For Ba2TaBiO6 (C2/m), we want an in-plane stress of 6.44 GPa (within 0.70 GPa) and ask which biaxial strain in the (010) plane gives it. Calculations with PBEsol in VASP were used to find out. The runs were limited to -3, -1.5, +1.5 and +3 %, so no other settings were available to us.

The run at +1.5 % comes out at 3.41 GPa. Since more stretching needs more tensile stress and our value was too low, it made sense to try +3 % next. That run gave 6.32 GPa. This meets the target of 6.44 GPa within the tolerance, which ends the search.